Which of 8 crystals with the wurtzite structure comes to a band gap of 0.772 eV, give or take 0.060 eV? To find out, OFR2 calculations in VASP are run for one candidate at a time.

Earlier calculations give the volume per atom of each candidate, as listed in the table below.

| candidate | volume per atom (Å³) |
|---|---|
| GaN | 11.39 |
| GaP | 20.03 |
| HgSe | 29.16 |
| InN | 15.59 |
| CdSe | 28.26 |
| CdS | 24.96 |
| InSb | 34.38 |
| InP | 25.44 |

Among crystals with the wurtzite structure, a larger volume per atom has generally gone together with a smaller band gap in earlier results, which helps to decide which candidate to try.

The search opens with CdS, for which the result is 1.264 eV.

As the result is too high, the search moves to a larger volume per atom and takes HgSe (29.16 Å³), which comes out at 0.000 eV.

Following a straight line through the last two results, the target should lie at a volume per atom of about 26.59 Å³. The nearest candidate still available is InP, with 25.44 Å³, and it gives 0.817 eV.

The value is close enough to the target of 0.772 eV, so the search ends with this crystal.